Screening crystals of space group Cm for a given effective hole mass

This search runs through 14 crystals of space group Cm one at a time, calculating the effective hole mass with PBEsol in CP2K, until one gives 1.904 mₑ within 0.100 mₑ. All calculations start from structures relaxed earlier with r2SCAN.

From earlier calculations, the minimum direct gap is known for each candidate. The values are:

```
candidate,minimum direct gap (eV)
ZrHfGe2O8,3.8
CdCu2SiSeS3,0.7
AlGa2In2P5,1.2
ZrHfTi2O8,3.0
Si7SnC8,1.6
Al2In3As3P2,0.8
ZnCd6Te6Se,0.5
ZrSi2GeO8,4.1
Si7GeC8,2.2
AlIn3B2N6,0.7
ZrHfSi2O8,4.4
Ta2Nb4O15,2.8
TaVMoO8,1.5
MgCd6Te6Se,0.6
```

Among crystals of space group Cm, a larger minimum direct gap has mostly gone with a larger effective hole mass in earlier results. The search uses this as a guide. The calculation for ZrHfSi2O8 comes first and yields 3.228 mₑ. The result exceeds the target. Next comes Ta2Nb4O15, whose minimum direct gap is smaller at 2.8 eV. Result: 1.946 mₑ. The search ends with this crystal.